The aim here is an effective electron mass of 0.391 mₑ for HfSi2SnO8 (Pm), to within 0.004 mₑ, by adjusting the biaxial strain in the (001) plane. Each trial is a calculation with PBEsol in VASP. It helps to keep in mind that the calculations cover just 0, +1, +2 and +3 %, and nothing beyond these settings.

At 0 %, the starting point, the result is 0.475 mₑ.

The first run already used a setting at one end of the available range, and its result came out too high. That leaves only settings on one side to try, so the next run uses +1 %. It gives 0.443 mₑ.

If the result changed in a straight line, the target would lie at about +2.6 %. The run at +3 %, the nearest available setting, gives 0.390 mₑ.

This is close enough to the target of 0.391 mₑ, so the search stops after three runs.

For reference, all the runs mentioned so far are collected here in the order they were made.

```
strain (%)  electron mass (mₑ)
0                        0.475
1                        0.443
3                        0.390
```